The task: find among 14 crystals that contain zirconium one whose elastic constant C13 is 67.7 GPa, within 3.0 GPa. I worked through the candidates one at a time with PBEsol in GPAW 26.7.0.

Here is the volume per atom of each candidate, as found in earlier calculations.

```json
[
  {"candidate": "Sr2ZrHfO6", "structure": "P4/mmm", "volume per atom (Å³)": 14.0},
  {"candidate": "ZrMo3N4", "structure": "P-6m2", "volume per atom (Å³)": 10.2},
  {"candidate": "Zr3Ti3SiGe2", "structure": "P-62m", "volume per atom (Å³)": 17.5},
  {"candidate": "ZrCdN2", "structure": "R-3m", "volume per atom (Å³)": 12.6},
  {"candidate": "ZrSeO", "structure": "P4/nmm", "volume per atom (Å³)": 14.6},
  {"candidate": "ZrHgS3", "structure": "R-3c", "volume per atom (Å³)": 22.1},
  {"candidate": "Zr3HfN4", "structure": "P4/mmm", "volume per atom (Å³)": 11.7},
  {"candidate": "BaZr2PbO6", "structure": "P4/mmm", "volume per atom (Å³)": 14.4},
  {"candidate": "ZrO2", "structure": "rutile", "volume per atom (Å³)": 12.6},
  {"candidate": "ZrNbCN", "structure": "P4/mmm", "volume per atom (Å³)": 11.4},
  {"candidate": "Ba2ZrO4", "structure": "I4/mmm", "volume per atom (Å³)": 16.6},
  {"candidate": "Ca2ZrTiO6", "structure": "P4mm", "volume per atom (Å³)": 13.0},
  {"candidate": "Zr2HfPb3O9", "structure": "P3m1", "volume per atom (Å³)": 14.4},
  {"candidate": "Zr2HfN3", "structure": "I4/mmm", "volume per atom (Å³)": 11.6}
]
```

Among crystals that contain zirconium, earlier results suggest that a larger volume per atom mostly goes with a lower elastic constant C13. That gave me a way to choose. The first candidate is ZrSeO, and its elastic constant C13 comes out as 103.7 GPa. The result is above the target, so I picked Ba2ZrO4, whose volume per atom is larger at 16.6 Å³. It gives 69.5 GPa. This is the crystal I was looking for, and the search ends after two runs.